# Which share of Ti replaced by Cd gives YTi2Si2 (P-3m1) the density we want

So for YTi2Si2 (P-3m1), we're looking for the share of Ti replaced by Cd where the density comes out at 3.97 g/cm³, within 0.09 g/cm³. The runs are PBEsol, done in the unnamed code. We can't pick any setting we like. We can run at 0, 16.7, 50, 83.3 and 100 %, and only there.

At 100 %, the result is 5.68 g/cm³. That's our starting point.

Too high at the extreme setting. So we can drop that end and look only the other way. 83.3 % is next. The result is 5.39 g/cm³.

Put a straight line through those two points. The target sits at roughly 2 %. We run 0 %, the nearest setting, and get 3.95 g/cm³.

This one is within the tolerance. So we are finished. It took three runs.